Target: a minimum direct gap of 6.83 eV ± 0.01 eV for LiAlO2 (R-3m). Parameter varied: biaxial strain in the (11-20) plane. Method: LDA, VASP 6.6.1. No setting other than -0.5, 0, +0.5 and +1 % can be used in the runs.

An initial run at 0 % returns 6.93 eV.

Above target, direction unknown. Second run at +0.5 %: 6.83 eV. This meets the target of 6.83 eV: at +0.5 % the result is 6.83 eV, after two runs in all.